The task here is to find the biaxial strain in the (10-10) plane at which Ga2InBi3 (P3m1) has a mean nearest-neighbour distance of 2.8284 Å, allowing 0.0010 Å either way. The calculations use PBE in Quantum ESPRESSO. For this question, I am limited to 0, +0.75, +1.5 and +2.25 %.

I start with a run at 0 % and obtain 2.8183 Å. My result is too low at this point. Since stretching a crystal usually moves its atoms apart, the next setting should be +0.75 %. It gives 2.8285 Å. This result lies within the tolerance of the target value, so no further run is needed.